A change in volume per atom of 1.17 %, within 0.09 %, was sought among 10 point defects in crystals that contain selenium by calculating one candidate at a time with PBE+D3(BJ) in VASP.

For each candidate, the distance to the site's neighbours is known from previous calculations and is shown in the table below.

```
candidate,crystal structure,defect,mean distance to neighbours (Å)
Al4TeSeS2,P3m1,"Sn-doped, cell of 32 atoms",2.760
Mo4SeS7,Pm,14.3% As,2.536
W2Se3S,P3m1,16.7% Br,2.707
Pt2TeSeS2,Pm,"I-doped, cell of 24 atoms",2.733
W3MoSe8,Pmm2,"As-doped, cell of 24 atoms",2.529
GaIn3Se3S,P3m1,"Cd-doped, cell of 32 atoms",2.671
Ga4TeSe3,P3m1,"P-doped, cell of 32 atoms",2.345
HfSeS,P-3m1,"Ge-doped, cell of 24 atoms",2.482
Bi2Se3,R-3m,8.33% Cl,3.118
Ti2Pt3Se10,P-3m1,11.1% Al,2.525
```

Earlier results for point defects in crystals that contain selenium show that those with a larger distance to the site's neighbours mostly have a larger change in volume per atom. This relation was used to guide the choice of candidates.

The first candidate is P-doped Ga4TeSe3, whose change in volume per atom was calculated as -1.82 %. Too low a result led to the choice of a crystal with a larger distance to the site's neighbours, namely Bi2Se3 with 8.33% Cl (3.118 Å), which yielded 1.11 %. Since the result corresponds to the target of 1.17 %, this crystal was taken as the one sought.